## Finding the strain along [100] under uniaxial stress that gives HfTi5N6 (C2/m) a target transverse strain

For HfTi5N6 (C2/m) we ask which strain along [100] under uniaxial stress gives a transverse strain of 0.3 % within 0.1 %. The answer comes from a series of GFN1-xTB calculations carried out in tblite 0.8.0. Our choice is restricted to -1.6, -0.8, +0.8 and +1.6 %, because these are the only settings at which a run can be done.

We begin with +0.8 %, which gives -0.2 %.

At this point the value is too low. Recall that a crystal that is stretched in one direction usually shrinks across it. Following this, we move to -1.6 %, which gives 0.5 %.

From the last two runs, a straight line suggests -0.91 %. We take the nearest available setting, -0.8 %, and obtain 0.2 %.

This is close enough to 0.3 %, so the search is complete after three runs.